This search asks which of 8 crystals that contain lithium reaches a Fermi velocity of 1.61 ×10⁵ m/s, with a tolerance of 0.30 ×10⁵ m/s. The calculations use PBEsol in CP2K 2026.2 and treat the candidates one by one. The structures used here were not relaxed with the same method but had been relaxed beforehand with r2SCAN. For each candidate the mean atomic mass is known in advance, as the following table shows.

```
candidate  structure  mean atomic mass (u)
LiAg3         I4/mmm                 82.64
LiAu3         I4/mmm                149.46
LiCu3         I4/mmm                 49.39
LiNi2Sn      Heusler                 60.76
LiNiO2          R-3m                 24.41
LiZnAuSn       F-43m                 97.00
LiPd2Ge      Heusler                 73.10
LiScAuSn       F-43m                 91.89
```

We can let earlier results guide the search. Among crystals that contain lithium, those with a higher mean atomic mass have mostly also shown a higher Fermi velocity.

The first candidate is LiZnAuSn, and the calculation gives a Fermi velocity of 10.48 ×10⁵ m/s. The result is too high. Following our rule, we turn to LiNiO2, which has a lower mean atomic mass of 24.41 u, and obtain 1.70 ×10⁵ m/s. So this is the crystal we were looking for, with a result close enough to 1.61 ×10⁵ m/s. The search took two runs.